## Crystals that contain selenium: selection by effective hole mass

The aim is to find, among 10 crystals that contain selenium, one with an effective hole mass of 0.34 mₑ within 0.02 mₑ. Candidates are calculated one at a time with PBEsol+SOC in GPAW. Structural relaxation had been carried out earlier with PBEsol, not with the method of these calculations. The minimum direct gap of every candidate is known from previous calculations and is tabulated as follows.

| candidate | minimum direct gap (eV) |
|---|---|
| ZnCd3Se2S2 (Cmm2) | 0.75 |
| GeSe2 (I-42d) | 1.54 |
| Na2Se (antifluorite) | 1.90 |
| Cd2SeS (P3m1) | 0.54 |
| Mg2SeS (P3m1) | 2.62 |
| BaSe (rock salt) | 1.82 |
| MgCd3Se2S2 (Cmm2) | 1.09 |
| Zn2SeS (P3m1) | 1.34 |
| MgSe (rock salt) | 2.38 |
| MgScSe2I (I-4m2) | 1.68 |

For crystals that contain selenium, previous results indicate that the effective hole mass is mostly larger where the minimum direct gap is larger. Candidates are chosen accordingly.

For the first candidate, ZnCd3Se2S2, the effective hole mass is found to be 0.21 mₑ. As the value is below the target, MgCd3Se2S2 is tried next, having a larger minimum direct gap (1.09 eV). It yields 0.30 mₑ. A straight line through the last two results puts the target at a minimum direct gap of about 1.24 eV. Of the candidates left, Zn2SeS comes nearest (1.34 eV), and it gives 0.30 mₑ. The value lies below the target. The next candidate has a larger minimum direct gap: GeSe2, at 1.54 eV, which gives 0.35 mₑ. The crystal therefore meets the requirement, and the search stops after four runs.